We want the biaxial strain in the (0001) plane at which MoS2 (P6_3/mmc) has a volume per atom of 17.8 Å³, within 0.1 Å³. To find it, runs are made with PBE+D3(BJ) in GPAW. Only the settings -1, 0, +1 and +2 % are available for calculation.

Starting at 0 %, we obtain 17.3 Å³. As things stand the result is too low. We know that stretching a crystal usually gives it more volume, and this points towards +2 %. That setting gives 17.8 Å³. This is within the tolerance of the target, and the search is complete.